For GeBi2Sb2Te7 (P-3m1), which biaxial strain in the (0001) plane brings the band gap to 0.24 eV, within 0.01 eV? We calculate it with rev-vdW-DF2, using Quantum ESPRESSO 7.5. The settings we can actually compute are 0, +1, +2 and +3 %, and no others.

The first calculation is at 0 %, and it gives 0.29 eV.
The first run used an end of the available range and gave a value above the target. Only settings on one side remain, so +2 % is run next. It gives 0.20 eV.
A straight line through the last two runs reaches the target at about +1.1 %. The nearest available setting is +1 %, and it gives 0.24 eV.
That is within the tolerance, so the search stops here.